Which pressure gives MgZn2Ag (Heusler) a volume per atom of 14.504 Å³, within 0.080 Å³? Runs with PBEsol in VASP are used to find it. Runs are available only at 0, 4, 8 and 12 GPa.

At 0 GPa, the first run gives 15.765 Å³. So far the result is too high. Because pressure lowers the volume per atom, the search moved to 4 GPa. That run gave 15.088 Å³.

A linear estimate from the last two runs puts the target near 7.5 GPa. The closest setting is 8 GPa, which gives 14.550 Å³. No further runs are needed. The tolerance is met.